We search among 14 crystals of space group R3 for one whose minimum direct gap equals 1.157 eV to within 0.100 eV. Each candidate is calculated in turn, using PBEsol in CP2K 2026.2.

From earlier calculations, we know the volume per atom of each candidate. The values are collected in the table below.

```
candidate   volume per atom (Å³)
WGe3Pb3O12                 17.39
AlIn3O6                    11.76
ZnCdSi2Se6                 22.04
Mg2GeSnS6                  20.48
HfZn2SiO6                   9.94
La5ScO9                    15.83
ZnCdSi2S6                  18.59
LaTaPb2O6                  15.62
Mg2TiSiO6                   9.65
ZnCdSi2O6                   9.94
ScAl2InSe6                 22.85
Al3GaO6                     8.96
Sc2AlGaSe6                 22.95
La5AlO9                    15.77
```

In earlier results for crystals of space group R3, a larger volume per atom has mostly been accompanied by a smaller minimum direct gap. We use this trend to decide which of the candidates to examine.

Taking Mg2TiSiO6 first, we obtain 3.492 eV. Being above the target, the result points toward a larger volume per atom, so we calculate WGe3Pb3O12 (17.39 Å³) and find 3.582 eV. The calculation for WGe3Pb3O12 goes against the rule of thumb, since the result moved away from the target. Other factors besides the volume per atom matter, but we continue the search. Being above the target, the result points toward a larger volume per atom, so we calculate Sc2AlGaSe6 (22.95 Å³) and find 1.184 eV. This is within the tolerance around the target of 1.157 eV, so the crystal sought has been found.